For ZrHfGe2O8 (P422), we look for the biaxial strain in the (001) plane that brings the density to 7.16 g/cm³, allowing a deviation of 0.02 g/cm³, and we do so by running PBEsol calculations in VASP 6.6.1. The only settings at which we can run the calculation are -2.4, -1.2, 0, +1.2 and +2.4 %.

The first run, at -1.2 %, gives 7.52 g/cm³. We know that stretching a crystal usually lowers its density. With the current value too high, this points us toward +1.2 %, and the run there gives 7.27 g/cm³. By a linear estimate from the last two runs, the target should lie at about +2.3 %. The run at +2.4 %, the nearest setting available, gives 7.16 g/cm³. That falls within the tolerance, so no further runs are needed, and the search is complete after three runs.